The goal is a maximum zone-centre phonon frequency without LO shift of 513.1 cm⁻¹, within 10.0 cm⁻¹. The candidates are 9 crystals of three elements. We calculate them one after the other with PET-OMat-S, using UPET. For each candidate, the mean nearest-neighbour distance is known from earlier work. Here are the values.

| candidate | structure | mean nearest-neighbour distance (Å) |
|---|---|---|
| Zn3Te2Se | Imm2 | 2.56 |
| W2SiGe3 | Cm | 2.46 |
| Hf5C2N3 | I4/mmm | 2.25 |
| Sn2SeS | R-3m | 2.96 |
| Ta3VS10 | P4mm | 2.30 |
| NiPt2Os | P4/mmm | 2.71 |
| Li3TaTe4 | Pm-3m | 2.98 |
| Al3Cu3Ag2 | C2/m | 2.57 |
| NbZnNi2 | P4/mmm | 2.57 |

Among crystals of three elements, the maximum zone-centre phonon frequency without LO shift is mostly lower where the mean nearest-neighbour distance is larger. This is known from earlier results. We choose candidates with it in mind.

Candidate 1 is NbZnNi2. We get a maximum zone-centre phonon frequency without LO shift of 243.6 cm⁻¹.

This falls short. We try Ta3VS10, with a smaller mean nearest-neighbour distance of 2.30 Å. It gives 507.3 cm⁻¹.

The search ends here, after two runs. This is the crystal we looked for.